Matching a wanted minimum direct gap among crystals of three elements

The question is which of 12 crystals of three elements has a minimum direct gap of 3.459 eV, within 0.200 eV. The minimum direct gap is calculated with HSE06 in VASP 6.6.1, for one candidate at a time. All structures had first been relaxed with PBEsol.

The candidates and their known values of mean atomic mass are shown below.

```
candidate,structure,mean atomic mass (u)
AlInP2,R3m,50.9
ZrSi3O8,P3m1,25.3
HfGeO4,I-4m2,52.5
Sc2InN3,P3m1,41.1
ScPtSb,half-Heusler,120.6
Nb2Pb3O8,C2,72.0
AlCuSe2,I-42d,62.1
BaCuSb,P6_3/mmc,107.5
AlIn3As4,P-43m,83.9
Ca2ZnN2,I4/mmm,34.7
GaBAs2,P-4m2,57.6
GaInO3,P6_3/mmc,46.5
```

Earlier results for crystals of three elements show that those with a higher mean atomic mass mostly have a smaller minimum direct gap. This guides the choice.

1. AlCuSe2 is the first candidate. Its minimum direct gap is 2.270 eV.
2. This falls short of the target. The next crystal, GaInO3, has a lower mean atomic mass of 46.5 u. Its result is 3.480 eV.

This is the crystal that was looked for. The search ends here.